## Finding the biaxial strain in the (10-10) plane that gives Fe (hcp) a chosen density

We want to find the biaxial strain in the (10-10) plane at which Fe (hcp) has a density of 8.777 g/cm³, give or take 0.010 g/cm³. To do so, we run calculations with SevenNet-0 in SevenNet. The calculations can only be carried out at a fixed set of settings, namely 0, +0.75, +1.5 and +2.25 %.

A first calculation at 0 % yields 9.045 g/cm³. It is known that stretching a crystal usually lowers its density. Because the result obtained so far is too high, the next run uses +0.75 %, and it yields 8.971 g/cm³. A straight line through the last two runs reaches the target at about +2.72 %. The nearest available setting is +2.25 %, which gives 8.775 g/cm³. With this, the target of 8.777 g/cm³ is met within the tolerance, and no further runs are needed.

Here are the same runs again, set out in a table in the sequence in which they were done.

| strain (%) | density (g/cm³) |
|---|---|
| 0 | 9.045 |
| 0.75 | 8.971 |
| 2.25 | 8.775 |